To find which of 12 films that contain gallium has a surface energy of 0.451 J/m² within 0.030 J/m², I calculated the candidates one by one using VASP 6.6.1 at the PBEsol level. Earlier calculations give the mean nearest-neighbour distance for every candidate, as shown below.

\begin{tabular}{lrrr}
\hline
candidate & crystal structure & film & mean nearest-neighbour distance (Å) \\
\hline
GaIn3As2P2(010) & Cm & 4.2 Å & 2.43 \\
AlGaPN(11-20) & P3m1 & 8.6 Å & 2.00 \\
Ga4InP5(11-20) & R3m & 7.8 Å & 2.35 \\
AlGa2Sb3(100) & Imm2 & 6.5 Å & 2.65 \\
SrLaGaO4(100) & I4mm & 9.6 Å & 2.09 \\
GaIn4As2P3(11-20) & R3m & 8.3 Å & 2.50 \\
Al2Ga2GeO8(001) & C2/m & 22.9 Å & 1.83 \\
GaInAs2(11-20) & P3m1 & 4.1 Å & 2.45 \\
AlGa4P5(11-20) & R3m & 3.8 Å & 2.28 \\
GaSb(10-10) & wurtzite & 14.9 Å & 2.62 \\
Al2GaP2N(100) & Imm2 & 7.2 Å & 2.11 \\
MgGaInO4(11-20) & R3m & 8.4 Å & 1.96 \\
\hline
\end{tabular}

Earlier results show a tendency among films that contain gallium: a larger mean nearest-neighbour distance mostly goes with a lower surface energy. This served as a guide for the choice.

1. I began with GaIn3As2P2(010), which gave 0.516 J/m².
2. This is too high, so I turned to a crystal with a larger mean nearest-neighbour distance: GaIn4As2P3(11-20), whose mean nearest-neighbour distance is 2.50 Å. It gave 0.573 J/m².
3. Against expectation, GaIn4As2P3(11-20) moved the value away from the target, and the mean nearest-neighbour distance is therefore not the whole story. As the result was above the target, the next candidate needed a larger mean nearest-neighbour distance. GaSb(10-10), with 2.62 Å, gave 0.475 J/m².

That places the crystal within the tolerance, and the search among the candidates ended there.